The question for CaClF (P4/nmm) is this: at which pressure does its lattice parameter a come to 3.7295 Å, within 0.0080 Å? Calculations with PET-OMat-S+D3(BJ) in UPET 0.3.1 will tell us. In answering this, we are restricted to the settings at which a run can be made, namely 0, 2.5, 5 and 10 GPa.

The first run, at 0 GPa, gives 3.8862 Å. We know that pressure usually shortens the lattice parameters. With the current value too high, this points us toward 2.5 GPa, and the run there gives 3.8435 Å. If we draw a straight line through the last two results, it meets the target at roughly 9.2 GPa. We therefore run at 10 GPa, the closest setting available, and obtain 3.7329 Å. Since this is within the tolerance of the target, the search ends at this point.